The search is among 8 crystals that contain titanium. The target is a shear modulus of 33.9 GPa, within 3.0 GPa. Calculations are made singly, with PBE+U in SIESTA.

Earlier calculations give the following values of mean nearest-neighbour distance for the candidates.

```
candidate                  mean nearest-neighbour distance (Å)
HfTiPb2O6 (Fm-3m)                                       2.1817
SrTiO3 (cubic perovskite)                               2.1473
TiSiO4 (F-43m)                                          1.6727
BaSrZrTiO6 (F-43m)                                      2.1905
Sr2HfTiO6 (Fm-3m)                                       2.1671
TiNiF6 (Fm-3m)                                          1.9158
PbTiO3 (cubic perovskite)                               2.1574
MgTiO3 (cubic perovskite)                               2.0912
```

For crystals that contain titanium, earlier results indicate that mean nearest-neighbour distance and shear modulus mostly rise together. The candidates are chosen with this in mind.

For Sr2HfTiO6, taken first, a shear modulus of 102.8 GPa is found. The result is too high. A smaller mean nearest-neighbour distance is therefore sought. TiSiO4 is chosen (1.6727 Å), and it gives 24.2 GPa. This is too low. So a crystal with a larger mean nearest-neighbour distance is taken next: TiNiF6, with 1.9158 Å. It gives 33.6 GPa. This crystal is accordingly the one looked for, and no further crystals are examined.